Finding the thickness of a film with (11-20) faces that gives Hg2TeSe (P3m1) the minimum direct gap I want

The aim is to locate the thickness of a film with (11-20) faces for which the minimum direct gap of Hg2TeSe (P3m1) comes to 0.46 eV within 0.05 eV, using PBEsol in the unnamed code. Only 4.5, 6.7, 8.9 and 11.2 Å are available as settings for the runs.

A first calculation at 6.7 Å comes out at 1.05 eV. The value is above the target. With only one run there is no way to know which direction helps, so a second calculation at 8.9 Å follows and yields 0.76 eV. Continuing in the same direction to 11.2 Å, since the previous step did not go far enough, gives 0.49 eV. That falls within the tolerance, so no further runs are needed.